We ask which of 10 crystals of three elements has an elastic constant C12 of 36 GPa, within 4 GPa, and calculate the elastic constant C12 one candidate at a time with MACE-MPA-0 in MACE 0.3.16.

Each candidate already has a calculated mean nearest-neighbour distance, shown in the table.

```
candidate  structure  mean nearest-neighbour distance (Å)
Be3CdO4        I-42m                               1.7550
LuPdGe        P6_3mc                               2.6904
Al3CuAg         P3m1                               2.5234
AlGa4P5          R3m                               2.3812
In3SbN2        I-4m2                               2.3245
Ge7Se5S2        R-3m                               2.7882
Ce2CuO4       I4/mmm                               2.1981
HfVC            P3m1                               2.1397
LaSc3B         Pm-3m                               2.6183
Ga5AsP4          R3m                               2.3917
```

Earlier work on crystals of three elements shows the elastic constant C12 mostly falling as the mean nearest-neighbour distance rises, so candidates with a larger mean nearest-neighbour distance are expected to have a lower elastic constant C12. We begin with Al3CuAg, which gives 74 GPa. The result exceeds the target. We therefore pick Ge7Se5S2, whose mean nearest-neighbour distance is larger at 2.7882 Å, and obtain 35 GPa. This crystal meets 36 GPa, and the search concludes.